### Locating a desired band gap among crystals of three elements

To find a crystal among 12 crystals of three elements with a band gap of 1.12 eV to within 0.10 eV, sequential PBEsol calculations were carried out in GPAW 26.7.0. Structural relaxation had been performed beforehand with PBE. The mean atomic mass, already known for every candidate, is listed in the following table.

```
candidate,mean atomic mass (u)
InAg4Ge (P-6m2),103
LuTlO2 (R-3m),103
Sn3Te2Se (P-3m1),115
GeSnO4 (P2/c),43
ZnGeO3 (Ibam),37
Al4As3N (I-42m),43
ZrSiO4 (Fmmm),31
Ga3As2P (Imm2),65
AlBN2 (P-4m2),16
Hg3SI (Pm-3m),152
Si2GeSn (R3m),62
CuAuSn8 (C222),121
```

Among crystals of three elements, a higher mean atomic mass had mostly gone with a smaller band gap in earlier results, and this was used to select the next candidate. First, 0.59 eV was obtained for Ga3As2P. This result was too low, so a crystal with a lower mean atomic mass was taken next: GeSnO4, with 43 u, gave 1.15 eV. This value fell within the tolerance, so the crystal was accepted and the search was concluded.